Task: find the biaxial strain in the (0001) plane at which the band gap of NaLiS2 (P3m1) reached 2.32 eV, within 0.01 eV. Calculations were run with HSE06@PBE in GPAW. Structures used here came from an earlier relaxation with PBEsol. Settings available for the runs: -1.5, -0.75, 0, +0.75 and +1.5 %. Nothing in between could be run.

The series began at 0 %, with a result of 2.24 eV. Too low. With only one point the direction was not known, so a second run followed at +1.5 %, giving 2.32 eV. The result lay within the tolerance, so the search stopped there.